To identify which of 15 crystals of space group Pm has a density of 5.684 g/cm³, within 0.300 g/cm³, candidates are calculated singly with PBEsol in VASP. The mean atomic mass of each candidate is already known and is listed below.

| candidate | mean atomic mass (u) |
|---|---|
| NiPd2PtSi2Ge2 | 84 |
| Sn2Pb6TeSe7 | 135 |
| V2CoPtSi4 | 59 |
| GaIn3Sb3P | 101 |
| Al5Ga3N8 | 29 |
| AlGa2InSb2As2 | 84 |
| HfSi4PbN8 | 44 |
| CaHfAg7Hg3 | 131 |
| Ta2NbPC2 | 85 |
| InAg7AuPb | 127 |
| Si3Ge3P8 | 39 |
| AlGa2InSbAs3 | 78 |
| ZrNbNi2 | 75 |
| Sc3In2As3N8 | 44 |
| ZrNb3CN3 | 53 |

In earlier results for crystals of space group Pm, the density is mostly higher when the mean atomic mass is higher. This relation is used to select the next candidate.

The search starts with Al5Ga3N8, which gives 4.382 g/cm³. This is below the target, so the next candidate has a higher mean atomic mass: HfSi4PbN8, with a mean atomic mass of 44 u. It gives 5.897 g/cm³. This matches the target within the tolerance, so this crystal is the one sought.